Question: what biaxial strain in the (001) plane gives Ru5Mo3 (Pmm2) a mean nearest-neighbour distance of 2.6411 Å, within 0.0040 Å? Runs at several settings with PET-OMat-S in UPET 0.3.1 answer it. Possible runs are restricted to the settings -3, -1.5, 0, +1.5 and +3 %.

A first calculation at 0 % gives 2.6899 Å. So far the result is too high. From physics we know that stretching a crystal usually moves its atoms apart. Following that, the next run is at -3 %, which gives 2.6429 Å. Since this lies within the tolerance, the setting is accepted and the search ends.